The aim is to find, among 13 crystals of space group Pm that contain carbon, one whose Young's modulus is 62.76 GPa within 10.00 GPa. Candidates are done one at a time, with PET-MAD-S 1.6 in UPET 0.3.1. The formation energy of each candidate is known from earlier calculations. The table lists it.

<table>
<tr><th>candidate</th><th>formation energy (eV/atom)</th></tr>
<tr><td>TaNbC2</td><td>-0.72</td></tr>
<tr><td>Si6Ge4SnPbC4</td><td>0.39</td></tr>
<tr><td>HfTaC2</td><td>-0.95</td></tr>
<tr><td>Ge5C3</td><td>0.57</td></tr>
<tr><td>SiGePb4C2</td><td>1.02</td></tr>
<tr><td>Cu2SeC2SN2</td><td>0.15</td></tr>
<tr><td>Si3CN4</td><td>-0.49</td></tr>
<tr><td>ZrHf3SiCN2</td><td>-1.20</td></tr>
<tr><td>TaNb4C2N3</td><td>-1.03</td></tr>
<tr><td>Si5Ge3SnC3</td><td>0.30</td></tr>
<tr><td>NbW2CN2</td><td>-0.44</td></tr>
<tr><td>Li2SeC2SN2</td><td>-0.41</td></tr>
<tr><td>In3Tl5C6</td><td>1.27</td></tr>
</table>

The candidates are crystals of space group Pm that contain carbon. In earlier results for such crystals, a higher formation energy mostly went with a lower Young's modulus. This rule guides the search.

1. First comes Si5Ge3SnC3, with a Young's modulus of 156.90 GPa.
2. Since this exceeds the target, the search moves to a higher formation energy. SiGePb4C2 has 1.02 eV/atom and gives 64.01 GPa.

This crystal is the one sought. No further candidates need checking.